### Search over strain along [0001] under uniaxial stress for a target band gap in BN (wurtzite)

This record follows a search for the strain along [0001] under uniaxial stress that brings the band gap of BN (wurtzite) to 5.066 eV, within 0.010 eV. All runs used LDA in VASP. Results can be looked up for the settings -3, -1.5, 0, +1.5 and +3 %, but not for any intermediate setting.

At 0 %, the first run gives 4.917 eV. The result is below the target. A single run does not tell us the direction, so a second one follows at −1.5 %, giving 4.981 eV. A straight line through the last two runs reaches the target at about −3.5 %. The nearest setting available is −3 %, which gives 5.072 eV. This meets the target within the tolerance. In total the search took three runs.